This section determines the biaxial strain in the (001) plane for which In4N3Cl3 (Cm) has an in-plane stress of 0.4 GPa, with a tolerance of 0.1 GPa. The calculations were done with VASP at the PBEsol level. Calculations are available only at the following settings: -1, -0.5, +0.5 and +1 %.

Run 1 at -0.5 % gives -0.4 GPa. The last value is too low. Because more stretching needs more tensile stress, the search moves to +1 %. The result there is 0.8 GPa.

A linear estimate from the last two points puts the target near +0.50 %. The run at +0.5 %, the closest available setting, gives 0.4 GPa. This meets the target of 0.4 GPa within the tolerance, and the search stops here.